**Finding the biaxial strain in the (0001) plane that gives ScInN2 (P3m1) a set volume per atom**

The volume per atom of ScInN2 (P3m1) depends on the biaxial strain in the (0001) plane. We look for the setting that gives 14.851 Å³, within 0.020 Å³. Each run uses PBE in VASP 6.6.1. We can run the calculation only at -3, -2, -1 and 0 %.

The search starts at 0 %, with a result of 15.295 Å³. Physics points the way here: stretching a crystal usually gives it more volume. With the value too high, we pick -2 %. The result is 15.007 Å³. A straight line through the last two runs reaches the target at about -3.1 %. The nearest available setting is -3 %. It gives 14.846 Å³. This lies within the tolerance of the target, so the search ends.